## On finding a specified band gap among crystals that contain aluminium

The question is which of 10 crystals that contain aluminium has a band gap of 0.43 eV, within 0.10 eV. The band gap is calculated for one candidate at a time with PBE+rVV10L in VASP. From earlier calculations, the volume per atom of the candidates is as follows.

| candidate | volume per atom (Å³) |
|---|---|
| AlAg (R-3m) | 16.7 |
| Al3InN4 (Pm-3m) | 9.8 |
| AlBP2 (P-4m2) | 15.9 |
| AlRu (R-3m) | 14.1 |
| ScAlGa2N4 (P-42m) | 12.1 |
| Y2AlN3 (P-3m1) | 12.5 |
| Ti2AlRu (P3m1) | 15.8 |
| ScAlN2 (P3m1) | 12.5 |
| Al5Ga2InSb2As6 (Pm) | 25.5 |
| CaAlSi (P-6m2) | 22.1 |

Among crystals that contain aluminium, a larger volume per atom has mostly gone with a smaller band gap in earlier results, and the choice is made accordingly.

The first calculation, for Ti2AlRu, yields a band gap of 0.00 eV. Too low a result calls for a smaller volume per atom. The candidate AlRu, at 14.1 Å³, gives 0.00 eV. Since the value is too low, the search moves to a smaller volume per atom and takes ScAlGa2N4 (12.1 Å³), which yields 2.40 eV. This is too high, so a crystal with a larger volume per atom is taken next: Y2AlN3, with a volume per atom of 12.5 Å³. It gives 0.45 eV. This is the crystal that was looked for, and the search stops here.